One candidate at a time, the band gap of 12 crystals of three elements is calculated with WC in GPAW 26.7.0 until one comes to 1.19 eV within 0.10 eV. Before the calculations, the structures were relaxed using PBEsol.

The mean atomic mass of each candidate is already known and is listed below.

| candidate | mean atomic mass (u) |
|---|---|
| Mg2SeS (P4/mmm) | 39.91 |
| TiMnO3 (R3c) | 30.16 |
| Si9GeSn2 (Cm) | 46.90 |
| VCoSi (half-Heusler) | 45.99 |
| NaVO3 (C2/c) | 24.39 |
| Ga3InO6 (Cm) | 42.00 |
| Al3AsP2 (P3m1) | 36.30 |
| SrRu2As2 (I4/mmm) | 87.92 |
| ZrSi3O8 (C2) | 25.29 |
| HfTiSe4 (I4_1/amd) | 90.37 |
| TiGeO4 (Pmn2_1) | 30.75 |
| TiCr3N4 (Pm-3m) | 32.49 |

Among crystals of three elements, a higher mean atomic mass has mostly gone with a smaller band gap in earlier results. The choice follows this.

1. First comes TiGeO4. Its band gap is 1.62 eV.
2. That is too high. The next candidate has a higher mean atomic mass: Al3AsP2 (36.30 u), which gives 1.25 eV.

The result is close enough to the target, and the search among crystals stops here.